We search among 13 crystals that contain silicon for one with a band gap of 4.4 eV within 0.2 eV, computing one candidate at a time with revPBE in Quantum ESPRESSO 7.5. The structures come from a prior relaxation with PBEsol.

The following table gives the known mean atomic mass of each candidate:

```json
[
  {"candidate": "PtSi (Pnma)", "mean atomic mass (u)": 112},
  {"candidate": "SiGe (zinc blende)", "mean atomic mass (u)": 50},
  {"candidate": "TiSi2 (P6_222)", "mean atomic mass (u)": 35},
  {"candidate": "Ni3PdSiGe (P3m1)", "mean atomic mass (u)": 64},
  {"candidate": "Ti2SiO6 (C2)", "mean atomic mass (u)": 24},
  {"candidate": "SnSiO4 (Pnc2)", "mean atomic mass (u)": 35},
  {"candidate": "BeFeNiSi (F-43m)", "mean atomic mass (u)": 38},
  {"candidate": "Si3SnO8 (P3m1)", "mean atomic mass (u)": 28},
  {"candidate": "TiSi2O6 (C2)", "mean atomic mass (u)": 22},
  {"candidate": "TiSi3O8 (P3m1)", "mean atomic mass (u)": 22},
  {"candidate": "SiO2 (P6_522)", "mean atomic mass (u)": 20},
  {"candidate": "TaSiC2 (P3m1)", "mean atomic mass (u)": 58},
  {"candidate": "RuSi (P2_13)", "mean atomic mass (u)": 65}
]
```

Among crystals that contain silicon, a higher mean atomic mass has mostly gone together with a smaller band gap in earlier results, and the search makes use of this.

Candidate one is TiSi2, which yields 0.0 eV.

To raise the result, we pick SiO2, whose mean atomic mass is lower at 20 u. The calculation gives 5.8 eV.

A straight line through the last two results puts the target at a mean atomic mass of about 24 u. Among the remaining candidates Ti2SiO6 comes nearest (24 u), and it gives 3.7 eV.

The result lies below the target. We move to a lower mean atomic mass and choose TiSi2O6 (22 u), which yields 4.3 eV.

The result lies within the tolerance. We take this crystal as the answer and end the search.